We look for the biaxial strain in the (001) plane that brings the band gap of Na2Mg2CS (P4mm) to 0.759 eV, with a tolerance of 0.010 eV. Each run uses PBEsol in FLEUR. Only the settings -1.5, -0.75, 0, +0.75 and +1.5 % are available for runs.

The search begins at 0 %, which gives 0.662 eV. This lies too low. To learn which way the value moves, a second run at -0.75 % follows, giving 0.717 eV. A straight line through the last two runs reaches the target at about -1.32 %. The nearest available setting is -1.5 %, which gives 0.764 eV. The value is within the tolerance, and the search ends after three runs.